# Searching among crystals that contain hafnium for a chosen formation energy

Among 10 crystals that contain hafnium, the search is for a crystal with a formation energy of -2.6702 eV/atom, allowing 0.0500 eV/atom. Each candidate's formation energy is computed in turn with r2SCAN+rVV10 in VASP 6.6.1. Each candidate's mean nearest-neighbour distance is known from earlier work of this kind and is shown in the following table.

```
candidate,structure,mean nearest-neighbour distance (Å)
Hf2CS2,I4/mmm,2.37
ZrHfN2,P-6m2,2.27
HfCo2Si2,I4/mmm,2.34
ZrHfSe4,P2/m,2.67
HfTaSe3S,P3m1,2.60
HfPtTeSe3,Pm,2.59
HfSnO3,cubic perovskite,2.22
Hf2TeS3,P3m1,2.61
ScHfSn,P4/nmm,3.00
ScHfSb,P4/nmm,2.95
```

Among crystals that contain hafnium, previous calculations indicate that a larger mean nearest-neighbour distance usually goes with a higher formation energy. This trend informs which candidate to examine next.

For Hf2CS2, the first crystal examined, the result is -1.0747 eV/atom. Too high, then. Moving to a smaller mean nearest-neighbour distance leads to HfSnO3 (2.22 Å), for which the calculation returns -2.6997 eV/atom. This crystal is therefore the one sought, and the search ends here.